For ZrHf2Pb3O9 (P4/mmm), a mean nearest-neighbour distance of 2.2046 Å is wanted, within 0.0020 Å. The pressure that gives it is found from LDA calculations in SIESTA 5.4.2. Only the settings 0, 2.5, 5 and 10 GPa are available for runs.

At 0 GPa, a first value of 2.2128 Å is obtained. The present value is too high. The side to search is set by a known relation: pressure usually brings the atoms closer together. Accordingly 2.5 GPa is used. It yields 2.2037 Å. The result is close enough to 2.2046 Å, and the search is complete. For exactly 2.2046 Å, about 2.25 GPa would be needed. This is found by interpolation between the runs.